Band gap of Mg2As2O7 (C2/m) as a function of biaxial strain in the (001) plane

For Mg2As2O7 (C2/m), the biaxial strain in the (001) plane is sought that gives a band gap of 5.614 eV, with a tolerance of 0.010 eV. All runs use PBE0@PBE in GPAW. The crystal structures had been relaxed beforehand with PBE. Only the settings -2, -1, 0, +1 and +2 % are available for the calculations.

At +1 % the first result is 5.637 eV. This is too high. As the direction is not yet known, a second run is made at −1 %, giving 5.735 eV.

The step went the wrong way, so the next run is at +2 %, on the other side. It gives 5.588 eV. The target of 5.614 eV falls between the results for +1 % and +2 %, which are neighbouring settings, and no available setting lies between them. Both results miss the tolerance. The better of the two is +1 %, with 5.637 eV, and a straight-line estimate puts the target at about +1.5 %.